### Tuning the band gap of SrBi2O6 (P-31m) by strain along [0001] under uniaxial stress

At which strain along [0001] under uniaxial stress does the band gap of SrBi2O6 (P-31m) come to 1.34 eV, within 0.01 eV? Calculations with PBE in ABINIT 10.8.3 are used to answer this. The crystal structures were relaxed with PBEsol before these calculations. Only the following settings can be computed: -3, -1.5, 0, +1.5 and +3 %.

At 0 %, the first calculation gives 1.29 eV.

This is below the target, and one run does not show which direction raises it, so a second run is made at −1.5 %. It gives 1.24 eV.

A linear estimate based on the last two runs gives roughly +1.5 %. The next run uses +1.5 %, nearest to that, and yields 1.34 eV.

The result lies close enough to the target of 1.34 eV, so no further run is needed.